The aim is to find which of 10 crystals that contain tantalum has a formation energy of -0.615 eV/atom, within 0.020 eV/atom. The formation energy is calculated for one candidate at a time with RPA@r2SCAN in VASP. All structures used here had first been relaxed with r2SCAN+D3(BJ). The following table gives the known mean atomic mass of each candidate.

| candidate | structure | mean atomic mass (u) |
|---|---|---|
| HfTaSe4 | P-3m1 | 112.55 |
| TaS2 | P6_3/mmc | 81.69 |
| TaMoS4 | P-6m2 | 67.52 |
| TaS2 | R-3m | 81.69 |
| TaS2 | R3m | 81.69 |
| Ta2ReSe4S2 | P3m1 | 103.12 |
| TaPtSe4 | P-3m1 | 115.32 |
| TaWS4 | R3m | 82.17 |
| TaSe2 | CdI2 type | 112.96 |
| Ta2WSe4S2 | P3m1 | 102.86 |

Earlier results for crystals that contain tantalum show that those with a higher mean atomic mass mostly have a higher formation energy. This was used to guide the choice of the next candidate.

Ta2WSe4S2 is calculated first, with a result of -0.871 eV/atom. This is too low, so a crystal with a higher mean atomic mass is next: TaPtSe4, whose mean atomic mass is 115.32 u. It gives -0.619 eV/atom. The search stopped here, since this crystal gives the required value within the tolerance.